Goal: the biaxial strain in the (001) plane at which the band gap of In2SiGeO7 (Cm) reaches 3.169 eV, within 0.020 eV. Calculations with r2SCAN in GPAW answer this. At present, runs can be done only at -1.5, 0, +1.5 and +3 %.

Starting at +1.5 % gives 3.040 eV. This is too low, and one run does not show which way to go, so a second run follows at +3 %. It gives 2.870 eV. A straight line through the last two runs reaches the target at about +0.4 %. The nearest available setting, 0 %, gives 3.158 eV. That lies within tolerance of the target of 3.169 eV. The search ends after three runs.